We sought which of 15 crystals that contain gallium has a band gap of 1.305 eV, within 0.070 eV, calculating the band gap one candidate at a time with WC in SIESTA 5.4.2.

Table entries below give the volume per atom of each candidate as known from earlier calculations.

| candidate | volume per atom (Å³) |
|---|---|
| Li3AlGa2S6 (C2/m) | 16.325 |
| RbGaTe2 (P6_3/mmc) | 32.152 |
| GaInSbP (Pmm2) | 27.410 |
| Ga4AsP3 (Pm) | 21.104 |
| GaInN2 (R3m) | 13.715 |
| GaInSb2 (P3m1) | 32.143 |
| Zn2GaIn3O8 (R-3m) | 12.335 |
| Ga3InO6 (Cm) | 11.588 |
| AlGaIn2O6 (Cm) | 11.719 |
| Al2Ga3InP6 (P3m1) | 21.481 |
| AlGaAu (half-Heusler) | 18.618 |
| GaIn3As4 (Pmm2) | 27.307 |
| GaCuSe2 (I-42d) | 22.151 |
| GaInSb2 (F-43m) | 32.171 |
| Sc2GaN3 (I4/mmm) | 10.799 |

The choice among the candidates is guided by earlier results for crystals that contain gallium, in which a larger volume per atom mostly came with a smaller band gap.

The search starts with AlGaIn2O6, which yields a band gap of 1.653 eV. Being too high, this led us to a candidate with a larger volume per atom, namely Li3AlGa2S6 (16.325 Å³), for which the calculation gives 1.346 eV. With this result, the search has found the crystal it was looking for, after two runs.